### A crystal of specified longitudinal speed of sound from crystals of space group F-43m

Target: a longitudinal speed of sound of 4.32 km/s within 0.20 km/s, among 13 crystals of space group F-43m. Each candidate is calculated in turn with SevenNet-0 in SevenNet.

Earlier calculations give the following values of mean nearest-neighbour distance for the candidates:

```
candidate   mean nearest-neighbour distance (Å)
ZrSiO4                                     1.69
MgZnGa4O8                                  2.00
TiNbCo4                                    2.50
TaNbMn4                                    2.55
ScNbFe4                                    2.57
ZnAl4CdO8                                  1.96
LiYbRhSb                                   2.87
HfSiO4                                     1.68
NaLuRhSb                                   2.94
TiTaW2                                     2.78
NbCo4W                                     2.50
SrLaTiAlO6                                 2.08
TiSiO4                                     1.66
```

The choice is guided by earlier results for crystals of space group F-43m: where the mean nearest-neighbour distance is larger, the longitudinal speed of sound is mostly lower.

Starting with NaLuRhSb gives 3.47 km/s.

Too low, hence a smaller mean nearest-neighbour distance. TiTaW2, at 2.78 Å, gives 4.30 km/s.

The value falls inside the tolerance, so the search stops with this crystal.